This exercise looks for a maximum zone-centre phonon frequency without LO shift of 364.35 cm⁻¹, within 20.00 cm⁻¹, among 14 crystals of four elements. Candidates are run one after the other with PET-MAD-S 1.6 in UPET. Previous calculations provide the mean nearest-neighbour distance of each candidate. The table lists them.

| candidate | structure | mean nearest-neighbour distance (Å) |
|---|---|---|
| Hg2Sn2Te3Se | C2/m | 2.995 |
| HfW2SnSe8 | C2/m | 2.582 |
| Zn2GaPN4 | I-4 | 1.786 |
| MgZnSnSe4 | I-4 | 2.492 |
| TiTaAlRu | P4mm | 2.693 |
| LiCuIBr | P3m1 | 2.526 |
| HgPb5Te3S3 | P3m1 | 2.851 |
| Zn4TeSeS2 | P3m1 | 2.394 |
| ZrVSiGe | Pmm2 | 2.575 |
| ScAl2GaN4 | R3m | 2.082 |
| VWCN | Pmn2_1 | 2.132 |
| MgHgTeSe | P3m1 | 2.668 |
| ScGaInN3 | I4mm | 2.110 |
| Al4GaAs2P3 | Imm2 | 2.388 |

The search is guided by earlier results for crystals of four elements: where the mean nearest-neighbour distance is larger, the maximum zone-centre phonon frequency without LO shift is mostly lower. The search begins with MgHgTeSe, which gives 283.05 cm⁻¹. The result falls short of the target. We pick a crystal with a smaller mean nearest-neighbour distance, ZrVSiGe at 2.575 Å, and obtain 364.48 cm⁻¹. This crystal meets the target of 364.35 cm⁻¹, and the search stops here.